This search concerns ScAlN2 (R-3m): which biaxial strain in the (0001) plane brings its density to 4.498 g/cm³, within 0.010 g/cm³? Each run is a calculation with LDA in CP2K. The available settings are limited to -1.6, -0.8, 0, +0.8 and +1.6 %, and no runs can be made at other values.

A first run is made at 0 %. It gives 4.376 g/cm³. As stretching a crystal usually lowers its density, and the present result is too low, the setting -1.6 % lies on the appropriate side. Its run gives 4.492 g/cm³. This value meets the tolerance, and no further runs are needed.